Among 8 crystals of space group P-6m2, one is sought with a maximum atomic spin moment of 1.47 μB, within 0.09 μB. Since each maximum atomic spin moment must be calculated with r2SCAN in the unnamed plane-wave code, the candidates are taken one by one. The crystal structures had been relaxed with PBE before these calculations.

The table below lists the density of states near the Fermi level of every candidate, taken from earlier calculations.

| candidate | DOS within 0.2 eV of the Fermi level (states/eV per atom) |
|---|---|
| Y2Mn2N3Cl3 | 0.135 |
| Co3Ge2 | 0.884 |
| Sc2Fe2N3Cl3 | 0.227 |
| La2Mn2N3Cl3 | 0.161 |
| Sc2Mn2N3Cl3 | 0.136 |
| Co4GeSn | 1.518 |
| Sc2Co2N3Cl3 | 0.566 |
| Mn3Fe3Sn2 | 0.816 |

Since earlier results for crystals of space group P-6m2 show that a higher density of states near the Fermi level mostly comes with a smaller maximum atomic spin moment, the candidates are chosen with this in mind. Starting with Sc2Fe2N3Cl3, the maximum atomic spin moment is found to be 3.62 μB. The value is above the target, which points to a higher density of states near the Fermi level. Accordingly, Co3Ge2 (density of states near the Fermi level 0.884 states/eV per atom) is calculated and gives 1.41 μB. The result falls within the tolerance, and the search among the crystals stops here after two runs.